The task is to find, among 14 crystals of space group R-3m, a crystal with a density of 8.540 g/cm³ within 0.200 g/cm³. We calculate one candidate after another with CHGNet 0.3.0, using the chgnet package. For every candidate, the mean atomic mass is already known. The table shows these values.

<table>
<tr><th>candidate</th><th>mean atomic mass (u)</th></tr>
<tr><td>NaNiO2</td><td>28.4</td></tr>
<tr><td>NaInO2</td><td>42.5</td></tr>
<tr><td>Ta7Fe6</td><td>123.2</td></tr>
<tr><td>NiRu</td><td>79.9</td></tr>
<tr><td>HfGeO4</td><td>52.5</td></tr>
<tr><td>Ga3In2N5</td><td>50.9</td></tr>
<tr><td>RbLaO2</td><td>64.1</td></tr>
<tr><td>LaTaO4</td><td>64.0</td></tr>
<tr><td>CoCu3Pt4O8</td><td>72.4</td></tr>
<tr><td>TiCuO2</td><td>35.9</td></tr>
<tr><td>TiBe3</td><td>18.7</td></tr>
<tr><td>Mn3Co2O5</td><td>36.3</td></tr>
<tr><td>TiVO4</td><td>27.1</td></tr>
<tr><td>NaBiS2</td><td>74.0</td></tr>
</table>

For crystals of space group R-3m, earlier results link a higher mean atomic mass to a higher density in most cases, and this guides the choice.

The first candidate is Mn3Co2O5, and its density is 5.619 g/cm³. Because the result is too low, we move to a higher mean atomic mass and choose LaTaO4 (64.0 u). Its result is 8.382 g/cm³. That is close enough to 8.540 g/cm³, and the search ends with this crystal.